We look for an effective electron mass of 0.52 mₑ, within 0.03 mₑ, among 9 crystals of space group P6_3/m, calculating one candidate at a time with r2SCAN in VASP 6.6.1. From earlier calculations we already know the minimum direct gap for each candidate:

\begin{tabular}{lr}
\hline
candidate & minimum direct gap (eV) \\
\hline
Si3N4 & 5.20 \\
YCl3 & 4.50 \\
Si3As3N & 1.51 \\
Ge3N4 & 2.61 \\
BiBr3 & 3.28 \\
BiCl3 & 3.64 \\
SiP2O7 & 7.02 \\
SiSb2O7 & 2.58 \\
Sn3N4 & 0.54 \\
\hline
\end{tabular}

We can use a trend from earlier results: in crystals of space group P6_3/m, a larger minimum direct gap usually comes with a larger effective electron mass.

We start with Sn3N4. Its effective electron mass comes out as 0.11 mₑ. Too low. We pick a crystal with a larger minimum direct gap, Ge3N4 (2.61 eV), and get 0.25 mₑ. From the last two results, a linear estimate gives a minimum direct gap of about 6.60 eV. We take SiP2O7, the nearest remaining crystal at 7.02 eV, and get 0.52 mₑ. That matches 0.52 mₑ closely enough, and we have found our crystal.